### Bulk modulus of ZnS (zinc blende) as a function of share of Zn replaced by Cd

The question is which share of Zn replaced by Cd gives ZnS (zinc blende) a bulk modulus of 59.6 GPa, allowing 0.8 GPa. It is settled by PBE calculations in VASP. Runs exist for 0, 25, 50, 75 and 100 % only.

The search begins at 100 %, with a result of 54.0 GPa. Too low a value at the very first setting, which lies at one end of the range, leaves settings on one side only. Of these, 75 % is tried next and gives 57.1 GPa. On a straight line through the previous two results the target falls at about 55 %. Running at 50 %, the nearest setting, gives 61.3 GPa. The search ends without a match. The target of 59.6 GPa falls between the results for 50 % and 75 %, two neighbouring settings, and neither is within the tolerance. 50 % is closer, with 61.3 GPa, and a straight line between the results meets the target at about 60 %.